Among 12 films that contain indium, one with an ionisation energy of 5.7 eV, within 0.1 eV, was sought. Each candidate was calculated in turn with LDA in SIESTA. The structures used here came from an earlier relaxation with PBEsol.

Each candidate's band gap, known from previous calculations, is shown in the table below.

| candidate | crystal structure | film | band gap (eV) |
|---|---|---|---|
| GaInP2(11-20) | P3m1 | 4.0 Å | 1.81 |
| In5SbAs4(100) | I-4m2 | 8.8 Å | 0.71 |
| InP(110) | zinc blende | 16.7 Å | 1.03 |
| YSc2InN4(100) | I-4m2 | 9.3 Å | 0.97 |
| InCuSe2(110) | I-42d | 6.1 Å | 0.67 |
| Y2ScInN4(11-20) | R3m | 5.0 Å | 0.61 |
| AlGaInN3(010) | Cm | 9.8 Å | 1.35 |
| InBSbN(11-20) | R3m | 3.6 Å | 1.34 |
| Sc2AlInN4(11-20) | R-3m | 6.3 Å | 0.70 |
| YInTeSe(11-20) | R3m | 6.3 Å | 1.12 |
| TaInO4(001) | P2/c | 5.2 Å | 2.59 |
| MgGaInO4(11-20) | R3m | 6.7 Å | 1.78 |

Previous results for films that contain indium indicated that the ionisation energy mostly rose with the band gap, those with a larger band gap having a higher ionisation energy. The search followed this.

For InP(110), the first candidate, the ionisation energy came out as 5.2 eV.

Too low, so the search moved to a larger band gap, choosing InBSbN(11-20) at 1.34 eV. It gave 4.9 eV.

With InBSbN(11-20), the result moved away from the target despite its band gap. The rule of thumb did not hold here, and the search went on. Since the value fell short of the target, GaInP2(11-20), with its larger band gap of 1.81 eV, was taken next, giving 5.7 eV.

Its result matched 5.7 eV within the tolerance, which made it the crystal looked for.